Among 12 crystals of space group R3m, I searched for the one whose minimum direct gap is 1.786 eV, with a tolerance of 0.100 eV. I calculated the minimum direct gap for each candidate in turn using r2SCAN in the unnamed code. The following table shows the volume per atom of the candidates, as known from earlier calculations.

```
candidate,volume per atom (Å³)
Ti2AlPt2P,17.2
Al5Sb4As,28.1
Al2In3Sb5,32.8
Ga5As3P2,21.7
B5SbAs3P,14.1
ZrHf2SnO8,10.9
Al2O3,9.0
ScZnAlO4,10.8
Zn2Cd3Se2S3,24.3
YSc2Ga2N5,11.2
MgGeN2,11.9
InPbAsSe,33.7
```

Earlier results for crystals of space group R3m show that those with a larger volume per atom mostly have a smaller minimum direct gap. I used this to guide my choice.

My first calculation was for ZrHf2SnO8, with a result of 3.609 eV. The value was too high. I therefore picked Ga5As3P2, with a larger volume per atom of 21.7 Å³, and got 1.349 eV. From a linear estimate based on the last two results, the target should lie near a volume per atom of 19.6 Å³. The closest remaining candidate was Ti2AlPt2P, at 17.2 Å³, which gave 0.880 eV. Against my expectation, Ti2AlPt2P moved the result away from the target. So other things besides the volume per atom must play a role, and I carried on. Since the result was below the target, I moved to a smaller volume per atom and tried MgGeN2 (11.9 Å³), which gave 0.650 eV. The result of MgGeN2 went against the trend I had assumed, which means the volume per atom does not explain everything. I continued with the remaining candidates. To bring the result up, I went to YSc2Ga2N5, which has a smaller volume per atom (11.2 Å³). Its result was 1.822 eV. I took this crystal as the answer, having made five runs.